## Screening crystals of space group P2/m for a target mean nearest-neighbour distance

The question is which of 8 crystals of space group P2/m has a mean nearest-neighbour distance of 2.192 Å, within 0.020 Å. The mean nearest-neighbour distance is calculated for one candidate at a time with SevenNet-l3i5+D3(BJ) in SevenNet. The table below lists the mean atomic mass, already known, for each candidate.

```json
[
  {"candidate": "HfSnS4", "mean atomic mass (u)": 70.9},
  {"candidate": "Si2GeSnO8", "mean atomic mass (u)": 31.3},
  {"candidate": "TaSbO5", "mean atomic mass (u)": 54.7},
  {"candidate": "Cd4SiGeO8", "mean atomic mass (u)": 48.5},
  {"candidate": "BiSbTe3", "mean atomic mass (u)": 142.7},
  {"candidate": "W2Se3S", "mean atomic mass (u)": 106.1},
  {"candidate": "ZrPtS4", "mean atomic mass (u)": 69.1},
  {"candidate": "GeSn3O8", "mean atomic mass (u)": 46.4}
]
```

Among crystals of space group P2/m, a higher mean atomic mass has mostly gone with a larger mean nearest-neighbour distance in earlier results. The choice of candidates follows this trend.

First in line is Si2GeSnO8, whose mean nearest-neighbour distance is 1.821 Å. With the result too low, ZrPtS4 is chosen for its higher mean atomic mass of 69.1 u. It yields 2.443 Å. Linear estimation from the last two results suggests a mean atomic mass of about 53.8 u. With 54.7 u, TaSbO5 is the nearest candidate left. It yields 1.939 Å. After three runs, the screen ends without a match. Going by the results so far and the rule that guided the search, the wanted crystal should have a mean atomic mass between 54.7 u and 69.1 u, yet none of the untried candidates falls in that range. The closest result was that of ZrPtS4, with 2.443 Å.